Calculations with PBE in CP2K are used to find the share of Zr replaced by Sn at which the lattice parameter c of Zr3HfO8 (C2/m) comes to 4.8787 Å, within 0.0020 Å. The available runs cover 0, 33.3, 66.7 and 100 % and nothing in between.

Starting from 0 %, the calculation gives 4.8883 Å.

The search began at one boundary of the settings, where the value proved too high. Moving to the only side left, it tries 33.3 % and finds 4.8781 Å.

The value meets the target of 4.8787 Å within the tolerance. The search is complete after two runs.

By interpolation between the runs, the setting for exactly 4.8787 Å is roughly 31.3 %.